**Adjustment of the width of the top valence band of GaN (wurtzite) through the isotropic strain**

The isotropic strain at which the width of the top valence band of GaN (wurtzite) reaches 2.91 eV, within 0.03 eV, is determined from calculations with r2SCAN in the unnamed code. Runs are possible at -0.69, 0, +0.86, +1.3, +1.47, +3.14, +3.74, +4.11 and +5.67 % only, and no other settings were considered.

Starting at 0 %, the calculation yields 2.85 eV. As the value is too low and one run gives no indication of the direction to take, the calculation is repeated at −0.69 %, yielding 2.92 eV. This result meets the target within the tolerance. The search was accordingly concluded, two runs having been made in all. An interpolation between the runs places the exact value of 2.91 eV at about −0.591 %.